Calculations with MACE, using MACE-MPA-0, are employed to determine the biaxial strain in the (0001) plane at which the volume per atom of Si5Ge5Pb2 (P3m1) equals 25.08 Å³ to within 0.05 Å³. Calculations are, however, available only at -1.6, -0.8, 0, +0.8 and +1.6 %, so the answer must be drawn from these settings alone.

At -1.6 %, the calculation yields 24.36 Å³. Because stretching a crystal usually gives it more volume, a value that is too low indicates which side of the range to explore. The next run, at -0.8 %, yields 24.60 Å³. On a linear estimate, the target should be met at approximately +0.80 %. The closest setting on offer is +0.8 %, and there the result is 25.11 Å³. The result lies within the tolerance, so no further runs are needed.